# Searching crystals that contain titanium for a chosen transverse speed of sound

The task is to find which of 13 crystals that contain titanium has a transverse speed of sound of 4.9 km/s, within 0.1 km/s. The transverse speed of sound is calculated for one candidate at a time with MACE-MPA-0 in MACE. We start from the volume per atom of the candidates, taken from earlier calculations and collected in the table below.

```
candidate           structure  volume per atom (Å³)
TiSi2SnO8                Pmmm                  9.87
TiSiSn2O8                 P-1                 10.84
Ti2CuW2                    Cm                 15.39
Ti3AuC                  Pm-3m                 14.34
TiO2                 I4_1/amd                 11.81
TiFeCo2               Heusler                 12.28
MgTiO3       cubic perovskite                 11.39
TiTa2Ru3                P-3m1                 15.39
TiO2                    Fd-3m                 24.87
TiSnPb2O6              P4/mmm                 13.24
TiMo3N4                 P-3m1                  9.94
TiNbAsC                P4/mmm                 14.08
Ti2AlNiCu12              Fmm2                 12.58
```

To choose the next candidate, the workflow relies on earlier results for crystals that contain titanium: in these, a larger volume per atom mostly comes with a lower transverse speed of sound.

The first candidate is TiO2 (Fd-3m), and its transverse speed of sound comes out as 2.6 km/s. Since the value is too low, we pick Ti2CuW2, whose volume per atom is smaller at 15.39 Å³. The calculation gives 2.3 km/s. Against the rule of thumb, Ti2CuW2 takes us further from the target. Clearly other factors matter besides the volume per atom, so the search continues. Since the value is too low, we pick TiMo3N4, whose volume per atom is smaller at 9.94 Å³. The calculation gives 4.7 km/s. That is too low, so the next candidate has a smaller volume per atom: TiSi2SnO8, with 9.87 Å³. It gives 5.0 km/s. This crystal therefore meets the target of 4.9 km/s, and the search is complete after four runs.